We search 13 sheets that contain tellurium for one with an energy above the bulk of 0.172 J/m², within 0.003 J/m². Each candidate is calculated separately with HSE06+D3 in VASP 6.6.1.

The table lists the mean nearest-neighbour distance of each candidate from earlier calculations.

\begin{tabular}{lrr}
\hline
candidate & form & mean nearest-neighbour distance (Å) \\
\hline
Sb2Te2Se & single layer & 2.9026 \\
InSiTe3 & single layer & 2.5622 \\
InGeTe3 & single layer & 2.6257 \\
SiTe2 & 2 layers & 2.5070 \\
GeSbTe3 & 2 layers & 2.6477 \\
Bi2Te3 & 3 layers & 3.0830 \\
Sn4TeS7 & 2 layers & 2.5896 \\
SiSbTe3 & 2 layers & 2.5832 \\
In2TeSe & single layer & 2.7392 \\
SiBiTe3 & 2 layers & 2.5987 \\
As2Te2S & single layer & 2.7345 \\
ScSiTe3 & 2 layers & 2.5515 \\
YSiTe3 & 3 layers & 2.5865 \\
\hline
\end{tabular}

For sheets that contain tellurium, those with a larger mean nearest-neighbour distance mostly have a higher energy above the bulk. We use this to choose the next candidate. The first candidate is Sb2Te2Se. Its energy above the bulk comes out as 0.250 J/m². This is too high, so we pick a crystal with a smaller mean nearest-neighbour distance: ScSiTe3, at 2.5515 Å. It gives 0.208 J/m². Too high. Next is SiTe2, whose mean nearest-neighbour distance is smaller, at 2.5070 Å. The result is 0.174 J/m². This is the crystal we wanted. We stop here.